Looking for the strain along [001] under uniaxial stress that gives NaBiO2 (C2/c) a band gap of 1.982 eV (within 0.006 eV). Using HSE06@PBE in GPAW 26.7.0. Structures were relaxed beforehand with a different method, PBE. The available settings are -1.5, -0.75, 0, +0.75 and +1.5 %. Nothing in between can be run.

First calculation at 0 % gives 1.969 eV. Too low. One run does not show which way to go. Second run at +0.75 %: 1.938 eV. Wrong direction. Next: -0.75 %, on the other side. It gives 1.999 eV. The search ends here. The results for -0.75 % and 0 % bracket 1.982 eV, but both miss the tolerance. 0 % comes closest with 1.969 eV. A line through the two results hits 1.982 eV near -0.32 %.

Here are the runs in the order they were done.

```
strain (%),band gap (eV)
0,1.969
0.75,1.938
-0.75,1.999
```